The question is which of 14 films that contain phosphorus has a surface energy of 2.162 J/m², within 0.080 J/m². The surface energy is calculated with MACE-MPA-0+D3(BJ) in MACE, one candidate at a time. For each candidate, the mean nearest-neighbour distance was calculated earlier. The table below collects these values.

| candidate | crystal structure | film | mean nearest-neighbour distance (Å) |
|---|---|---|---|
| P3N5(100) | Imm2 | 6.5 Å | 1.64 |
| AlGa4P5(100) | I-4m2 | 5.8 Å | 2.32 |
| NbP(110) | I4_1md | 4.7 Å | 2.46 |
| SrCaPCl(110) | P4/mmm | 6.1 Å | 2.87 |
| AlP(110) | zinc blende | 5.8 Å | 2.31 |
| Ga3SbP2(010) | Imm2 | 6.1 Å | 2.38 |
| GaIn2AsP2(100) | Imm2 | 6.2 Å | 2.43 |
| Ga5As2P3(100) | I-4m2 | 7.9 Å | 2.36 |
| Al2GaAs2P(010) | Imm2 | 6.0 Å | 2.38 |
| BaNaP(10-10) | P-62m | 13.6 Å | 3.01 |
| Bi4PClO4(010) | C2/m | 5.7 Å | 2.33 |
| Al4GaSb4P(11-20) | R3m | 8.5 Å | 2.55 |
| Ga2SbP(100) | Pmn2_1 | 4.1 Å | 2.40 |
| Al3As2P(010) | Imm2 | 11.9 Å | 2.38 |

For films that contain phosphorus, earlier results link the mean nearest-neighbour distance to the surface energy. A larger mean nearest-neighbour distance mostly means a lower surface energy. Candidates are chosen accordingly. GaIn2AsP2(100) is calculated first. It gives 0.786 J/m². Too low. The next pick is P3N5(100), whose mean nearest-neighbour distance is smaller, at 1.64 Å. It gives 2.911 J/m². Too high. The next pick is AlP(110), whose mean nearest-neighbour distance is larger, at 2.31 Å. It gives 1.105 J/m². Outcome: no crystal found. Range expected for the mean nearest-neighbour distance: 1.64 Å to 2.31 Å. This range follows from the results so far and the search rule. No untried candidate lies within it. Closest result: 2.911 J/m², obtained for P3N5(100). Runs made in total: three runs.